# A crystal with a prescribed band gap from among crystals of space group P-1 that contain tin

The question here is which of 12 crystals of space group P-1 that contain tin has a band gap of 0.490 eV, to within 0.100 eV. I calculated the band gap of the candidates one after another with PBE, using GPAW 26.7.0. The structures used here had been relaxed with PBEsol in advance.

I list below the mean atomic mass of each candidate, which is known in advance.

```
candidate     mean atomic mass (u)
SiGe2SnO8                    35.00
SiGeSn2O8                    38.84
Na2SnSe3                     66.93
Li4SnO4                      23.39
TiSnSe4O12                   37.47
K2SnSe3                      72.30
Si4GeSn                      50.61
Y4Al2Si4SnPb                 70.65
Tl2SnSe3                    127.40
TiGeSn2O8                    40.49
Ti2GeSnO8                    34.59
Sn2Sb2Te5                   124.33
```

Among crystals of space group P-1 that contain tin, a higher mean atomic mass has in earlier calculations mostly gone together with a smaller band gap, and I relied on this to choose the next candidate.

The search opened with Y4Al2Si4SnPb, which yielded 0.000 eV. The value falls short of the target. I therefore chose a candidate with a lower mean atomic mass, namely Si4GeSn (50.61 u), and obtained 0.469 eV. The crystal thus meets the criterion, and the search was complete after two runs.